**The mean nearest-neighbour distance of crystals of three elements and a search for a chosen value**

Here we search 13 crystals of three elements for one whose mean nearest-neighbour distance comes to 1.9072 Å within 0.0400 Å. Calculations with PBEsol in the unnamed plane-wave code are run for one candidate at a time.

The table below gives the known mean atomic mass of each candidate.

| candidate | mean atomic mass (u) |
|---|---|
| SrZn2O3 (Cmmm) | 44.4 |
| Ti3VO8 (Cmmm) | 26.9 |
| ZrTaSi (Ima2) | 100.1 |
| LaInCu2 (Heusler) | 95.2 |
| WSn3O8 (Immm) | 55.7 |
| Sn2As2O7 (Fd-3m) | 45.4 |
| Gd2Ti2O7 (Fd-3m) | 47.5 |
| Si2Ge3Pb (Imm2) | 80.2 |
| Ca3La3Pb2 (R-3m) | 118.9 |
| Ag2GeO3 (Pmmn) | 56.1 |
| MgHgTe2 (R3m) | 120.0 |
| Cu2PS4 (I-42m) | 40.9 |
| Lu3YO6 (Pm) | 71.0 |

Our choice was guided by earlier results for crystals of three elements, which show that those with a higher mean atomic mass mostly also have a larger mean nearest-neighbour distance. The calculation for WSn3O8, the first candidate, gives 2.0135 Å. We need to bring the value down, so the next crystal should have a lower mean atomic mass. We pick Gd2Ti2O7 (47.5 u) and get 2.0217 Å. Against the rule of thumb, Gd2Ti2O7 takes us further from the target. The mean atomic mass is clearly not the whole story, but the search goes on. We need to bring the value down, so the next crystal should have a lower mean atomic mass. We pick Cu2PS4 (40.9 u) and get 2.1182 Å. The result for Cu2PS4 moved away from the target, against the rule of thumb. So the mean atomic mass is not all that counts, and we continue the search. Since we are above the target, we look for a lower mean atomic mass. For Ti3VO8 it is 26.9 u, and the result is 1.9224 Å. With this result the crystal meets the requirement, and the search stops.